The defect formation energy of silicon vacancies in crystals that contain nitrogen: a screening study

We search 11 silicon vacancies in crystals that contain nitrogen for a crystal whose defect formation energy is 8.437 eV to within 0.200 eV. Each candidate is calculated separately with MACE-MPA-0, using MACE 0.3.16. The table below gives the maximum shift of a host atom for each candidate, taken from earlier calculations.

| candidate | crystal structure | defect | max. shift of a host atom (Å) |
|---|---|---|---|
| Si5GeN8 | I-4 | Si vacancy (site 2 of 2), cell of 27 atoms | 0.779 |
| Si3Ge2SnN8 | Pm | Si vacancy (site 1 of 3), cell of 27 atoms | 1.606 |
| Si9Ge3N16 | P1 | Si vacancy (site 7 of 9), cell of 27 atoms | 0.269 |
| MgSiN2 | I-42d | Si vacancy, cell of 31 atoms | 0.215 |
| Ge2SiN4 | P2_1/m | Si vacancy, cell of 27 atoms | 0.215 |
| Mg2SiGeN4 | I-4 | Si vacancy, cell of 39 atoms | 0.215 |
| Si5SnN8 | Pm | Si vacancy (site 2 of 5), cell of 27 atoms | 1.535 |
| HfSi2Ge2SnN8 | P1 | Si vacancy (site 2 of 2), cell of 27 atoms | 0.600 |
| ZrSi5N8 | I-4 | Si vacancy (site 2 of 2), cell of 27 atoms | 1.138 |
| Si2GeN4 | R3m | Si vacancy (4-fold site), cell of 27 atoms | 0.212 |
| Si5CN8 | I-4 | Si vacancy (site 2 of 2), cell of 55 atoms | 0.119 |

The choice is guided by earlier results for silicon vacancies in crystals that contain nitrogen, in which a larger maximum shift of a host atom mostly goes with a lower defect formation energy.

The search begins with the Si vacancy in Si2GeN4, for which the defect formation energy is 7.668 eV. The result is too low. Going to a smaller maximum shift of a host atom leads us to the Si vacancy in Si5CN8 (maximum shift of a host atom 0.119 Å), with a result of 8.447 eV. With this result inside the tolerance, the search stops here, after two runs.